The question is which biaxial strain in the (001) plane brings the mean nearest-neighbour distance of Al5GaAs3P3 (Cm) to 2.4144 Å, within 0.0020 Å. Runs with PBE in VASP are used to find it. The calculations are available only at the following settings: -1, 0, +1 and +2 %.

A first calculation is made at -1 %. It yields 2.4019 Å.
It is known that stretching a crystal usually moves its atoms apart. With the current value too low, this fixes the side on which the next setting lies. The run at 0 % gave 2.4109 Å.
The result moved toward the target without reaching it. A run further along, at +1 %, gives 2.4197 Å.
The settings 0 % and +1 % are adjacent in the available range. The target, 2.4144 Å, falls between their results. Neither result is within the tolerance, so no setting meets the target. The nearest result comes from 0 % and is 2.4109 Å. Linear interpolation between the two places the target at about +0.4 %.

All runs are collected in the following table. They appear in the order in which they were carried out.

```
strain (%)  mean nearest-neighbour distance (Å)
-1                                       2.4019
0                                        2.4109
1                                        2.4197
```